A target volume per atom: choosing among crystals of three elements

Here the search runs over crystals, not settings: 12 crystals of three elements, each calculated in turn with LDA in CP2K, until one has a volume per atom of 12.789 Å³ within 0.900 Å³. For guidance we use the mean atomic mass, which is known for all candidates:

```
candidate,mean atomic mass (u)
AlGa2Sb3 (Imm2),88.6
Ti2SiGe (C2/m),49.1
Ga2PN (R-3m),46.1
YInO3 (R3c),50.3
Si2GeC (R3m),35.2
GaAlP2 (P3m1),39.7
GaAl3As4 (R3m),56.3
YInN2 (P-4m2),57.9
Al2Ge2O5 (P-3m1),31.0
Y2BiO2 (I4/mmm),83.8
In5BiSb4 (Cm),127.0
KSnSb (P6_3mc),93.2
```

We can use a trend from earlier results: in crystals of three elements, a higher mean atomic mass usually comes with a larger volume per atom.

We start with YInN2. Its volume per atom comes out as 16.304 Å³. Since the value is too high, the next candidate has a lower mean atomic mass: Ga2PN with 46.1 u, giving 12.668 Å³. That matches 12.789 Å³ closely enough, and we have found our crystal.